For BiSbTe3 (single layer), I searched for the biaxial strain in its plane that gives an ionisation energy of 5.24 eV within 0.01 eV, using PBEsol in GPAW. The setting can only take the values 0, +0.8, +1.6 and +3.2 %.

I began at +0.8 % and got 5.18 eV. Below the target, and one run cannot tell which way to move. At 0 %: 5.13 eV. From a linear estimate the target lies at about +1.76 %, so next is +1.6 %, the closest available. It gives 5.24 eV. Within tolerance. The answer is +1.6 %, with 5.24 eV (three runs in total).